Calculations with tblite 0.8.0, using GFN1-xTB, are employed to determine the strain along [100] under uniaxial stress at which the uniaxial stress of Al2Ga2BiAs3 (Pm) equals -0.457 GPa to within 0.060 GPa. Calculations are, however, available only at -1, -0.5, +0.5 and +1 %, so the answer must be drawn from these settings alone.

The calculation at -0.5 % returns -0.278 GPa. It is known that more stretching needs more tensile stress. As the result obtained so far is too high, the search moves accordingly to -1 %, where the value is -0.554 GPa. No setting meets the requirement. The target of -0.457 GPa lies between the results for -1 % and -0.5 %, which are neighbouring settings, but neither result is within the tolerance. The closer of the two is -1 %, with -0.554 GPa. Linear interpolation between them reaches the target at about -0.82 %.